Search among crystals that contain indium for a given minimum direct gap

Among 12 crystals that contain indium, a crystal with a minimum direct gap of 1.861 eV ± 0.200 eV is sought. Candidates are calculated one by one with HSE06 in VASP.

Values of the formation energy from earlier calculations are given for each candidate in the table below.

| candidate | structure | formation energy (eV/atom) |
|---|---|---|
| In2Cu2TeS3 | C2 | -0.548 |
| CaInAgSe3 | Cm | -0.990 |
| InCdPS | R3m | -0.525 |
| Ga3InSb4 | P-43m | -0.231 |
| GaInTe2 | I4/mcm | -0.372 |
| In3Ru | P4_2/mnm | -0.294 |
| InB4Sb4P | I-4 | 0.294 |
| Y3Sc2InN6 | C2/m | -1.562 |
| Sc3In3WO12 | R3 | -2.590 |
| InBiO3 | Cm | -1.362 |
| Sc2In2P3F3 | C2 | -1.833 |
| ZnIn4As4S | R3m | -0.431 |

Trend for crystals that contain indium from earlier results: higher formation energy, mostly smaller minimum direct gap. The search follows this trend.

The search begins with InBiO3, for which the calculated minimum direct gap is 4.622 eV. The value is above the target. The next candidate, InB4Sb4P, has a higher formation energy (0.294 eV/atom) and gives 1.731 eV. This meets the target within the tolerance, and the search among the crystals ends here.